# The formation energy of crystals of space group Cmmm: locating a target value

Which crystal has a formation energy of −1.8348 eV/atom, within 0.0900 eV/atom? There are 12 crystals of space group Cmmm to choose from. We calculate the formation energy for one at a time, with r2SCAN in VASP 6.6.1. We already know the mean nearest-neighbour distance of every candidate from earlier calculations. The values are as follows.

| candidate | mean nearest-neighbour distance (Å) |
|---|---|
| WMoSi4 | 2.588 |
| NbOsO4 | 2.009 |
| Pb2OF2 | 2.476 |
| TaSbO5 | 1.902 |
| HfWSi4 | 2.669 |
| ZnPb3Te4 | 3.078 |
| NbAl6W | 2.689 |
| SrLaCuO4 | 2.114 |
| Ge4TeSe3 | 2.825 |
| SnSiO4 | 1.833 |
| Al7InN8 | 1.991 |
| AuPt3 | 2.807 |

Earlier results for crystals of space group Cmmm show that those with a larger mean nearest-neighbour distance mostly have a higher formation energy. We use this to choose the next candidate.

The search begins with SnSiO4, which gives −2.2673 eV/atom. The value falls short of the target. Next is NbOsO4, with a larger mean nearest-neighbour distance, namely 2.009 Å. The calculation gives −1.8921 eV/atom. This crystal is the one we were looking for.